# A crystal with a prescribed density from among crystals that contain nitrogen

The question here is which of 10 crystals that contain nitrogen has a density of 7.41 g/cm³, to within 0.10 g/cm³. I calculated the density of the candidates one after another with SevenNet-l3i5, using SevenNet 0.13.0. The candidates and their known mean atomic masses are shown in the table below.

| candidate | structure | mean atomic mass (u) |
|---|---|---|
| SiGe2Sn3N8 | C2 | 45.8 |
| Si2GeN4 | I-42d | 26.4 |
| AlIn5N6 | P31m | 57.1 |
| Nb2CN | P-6m2 | 53.0 |
| Ga2InAs2N | P3m1 | 69.7 |
| In3AsN2 | P3m1 | 74.6 |
| Al2InN3 | I-4m2 | 35.1 |
| Nb3VCN3 | P3m1 | 48.0 |
| ZrHf3N2 | Cc | 109.1 |
| Ti2VCN2 | P3m1 | 31.1 |

For crystals that contain nitrogen, previous results indicate that the density is mostly higher when the mean atomic mass is higher. This guided my selection.

I began with Nb2CN and found a density of 7.76 g/cm³. The value exceeds the target. I therefore chose a candidate with a lower mean atomic mass, namely Nb3VCN3 (48.0 u), and obtained 7.45 g/cm³. This matches the target of 7.41 g/cm³ within the tolerance, so the search ended here after two runs.